**Band gap across crystals that contain zirconium: a screening study**

Using optB88-vdW in SIESTA, candidates from 15 crystals that contain zirconium are calculated one after another to find a band gap of 2.06 eV, within 0.10 eV. The table below lists the mean nearest-neighbour distance for each candidate, taken from earlier calculations.

```
candidate           mean nearest-neighbour distance (Å)
Zr3CN (R3c)                                      2.2836
ZrO2 (P4_2/mnm)                                  2.1136
ZrMoN2 (R-3m)                                    2.2383
Zr3PC (R3c)                                      2.3655
ZrHfS4 (P2/m)                                    2.5596
BaSrZr2S6 (P-6m2)                                2.7364
ZrHfPb2O6 (Pmm2)                                 2.1608
ZrTiPb2S6 (Amm2)                                 2.4441
ZrAl3 (Cu3Au type)                               2.9230
ZrTiO4 (Cmmm)                                    2.0024
ZrIrSi (Pnma)                                    2.5845
Y2ZrPbO6 (R32)                                   2.1326
Zr2TeN (P4/mmm)                                  2.7017
ZrHfSn2O6 (Pmm2)                                 2.1233
ZrO2 (I4_1/amd)                                  2.0859
```

Guiding the choice is a trend seen in earlier results for crystals that contain zirconium, where a larger mean nearest-neighbour distance mostly goes with a smaller band gap. First in line is Zr3PC, whose band gap is 0.00 eV. The value lies below the target, so the search turns to a smaller mean nearest-neighbour distance and takes ZrTiO4, at 2.0024 Å. This gives 2.02 eV. Thus the crystal being looked for is found after two runs.